Here the question is at what strain along [001] under uniaxial stress the density of WO3 (ReO3 type) comes to 6.889 g/cm³ within 0.010 g/cm³, and it is answered by PBE calculations run in GPAW 26.7.0. At -2, -1, 0, +1 and +2 %, and at no other setting, runs could be performed.

Starting at 0 %, the calculation yields 6.867 g/cm³.

Because stretching a crystal usually lowers its density, a result that is too low points to -1 % as the next setting. That run gives 6.927 g/cm³. The settings -1 % and 0 % are neighbours among those available, and the target of 6.889 g/cm³ lies between their results. Neither result is within the tolerance, however. The closer of the two is 0 %, with 6.867 g/cm³, and a straight line between the two results reaches 6.889 g/cm³ at about -0.4 %.